Finding the pressure at which TiNbIr2O8 (Cmmm) reaches a given lattice parameter a

For TiNbIr2O8 (Cmmm), a lattice parameter a of 6.4001 Å is wanted, with a tolerance of 0.0050 Å. The pressure is changed from run to run, and the lattice parameter a is calculated each time with r2SCAN in VASP. Calculations can be run only at the following settings: 0, 4, 8 and 12 GPa.

At 0 GPa, the first run gives 6.5053 Å. The result obtained so far is too high. This can be corrected by using the fact that pressure usually shortens the lattice parameters. On that basis 4 GPa is chosen, giving 6.4671 Å. The next setting is found with a straight line through the last two runs, which meets the target at about 11.0 GPa. At 12 GPa, the nearest setting available, a value of 6.3977 Å is obtained. This is within the tolerance, so the search is complete.